A crystal with the target minimum direct gap among crystals of four elements

This entry records a search among 12 crystals of four elements for a minimum direct gap of 6.529 eV, within 0.200 eV. I run SCAN in VASP 6.6.1 for one candidate at a time. I used structures relaxed with r2SCAN as input for these calculations.

I already have the mean atomic mass for all candidates, as follows.

| candidate | mean atomic mass (u) |
|---|---|
| SrHfSi3O9 (P-6c2) | 35.31 |
| MgSn2Pb3Se6 (P3m1) | 113.10 |
| ScAl2GaO6 (R3) | 26.46 |
| CsLiMoS4 (F-43m) | 52.01 |
| Al2In4SbAs5 (Cm) | 84.13 |
| Al2BAsP2 (Imm2) | 33.61 |
| Y2Sc3Al3N8 (Cm) | 31.61 |
| MgCdPb2O4 (P4mm) | 76.89 |
| NaHSO4 (P2_1/c) | 17.15 |
| HfSiGe2O8 (C2/m) | 39.99 |
| HgGeH2O4 (Pmc2_1) | 42.40 |
| Ba4NbInO8 (C2/m) | 63.22 |

For crystals of four elements, earlier results suggest that the minimum direct gap is mostly smaller when the mean atomic mass is higher. I pick the next candidate with this in mind. The first run, on HgGeH2O4, gives 0.718 eV. The result is too low. Next is NaHSO4, whose mean atomic mass is lower at 17.15 u, and it gives 6.436 eV. I stopped here, since this crystal fits the target of 6.529 eV.